# Which of the films with (11-20) faces that contain nitrogen has the wanted ionisation energy?

Here the question is which of 9 films with (11-20) faces that contain nitrogen reaches an ionisation energy of 4.71 eV, within 0.04 eV. The candidates are calculated with PBEsol in the unnamed plane-wave code, one at a time.

The following table shows the band gap of the candidates, as found in earlier calculations.

```
candidate,crystal structure,film,band gap (eV)
InBSbN(11-20),R3m,3.6 Å,1.345
Ca2NCl(11-20),R-3m,10.9 Å,1.383
CdCN2(11-20),R-3m,15.9 Å,2.179
In3P2N(11-20),P3m1,7.9 Å,0.748
AlGa4P2N3(11-20),R3m,3.4 Å,2.336
ScGa2InN4(11-20),P3m1,8.4 Å,1.323
GaN(11-20),wurtzite,11.1 Å,1.802
MgGeN2(11-20),P3m1,12.8 Å,0.685
Al3GaP2N2(11-20),P3m1,7.0 Å,1.411
```

The choice is guided by earlier results for films with (11-20) faces that contain nitrogen. In these, a larger band gap mostly comes with a higher ionisation energy.

1. First we calculate In3P2N(11-20) and obtain 5.25 eV.
2. Too high. MgGeN2(11-20), with a smaller band gap of 0.685 eV, comes next. It yields 4.71 eV.

This crystal therefore meets the target, and the search stops after two runs.